Calculations with VASP, using PBE, are employed to determine the biaxial strain in the (11-20) plane at which the volume per atom of GaSe (NiAs type) equals 21.8 Å³ to within 0.1 Å³. Calculations are, however, available only at 0, +1, +2 and +3 %, so the answer must be drawn from these settings alone.

The calculation at +2 % returns 22.2 Å³. It is known that stretching a crystal usually gives it more volume. As the result obtained so far is too high, the search moves accordingly to 0 %, where the value is 21.6 Å³. A straight line through the last two runs reaches the target at about +0.7 %. The nearest available setting is +1 %, which gives 21.9 Å³. This agrees with the target of 21.8 Å³ to within the tolerance, and the search ends after three runs.